The question for SiGeSn2O8 (Cmmm) is which strain along [010] under uniaxial stress gives a mean nearest-neighbour distance of 1.8721 Å within 0.0002 Å. Runs with rigid-ion Morse in LAMMPS settle it. The setting can take the values -3, -2, -1 and 0 %, and runs at intermediate settings are not possible.

We start at -1 % and obtain 1.8717 Å. So far the result is too low. It is known that stretching a crystal usually moves its atoms apart. This points to 0 % as the next setting, which yields 1.8721 Å. With this, the target is met and the search is complete.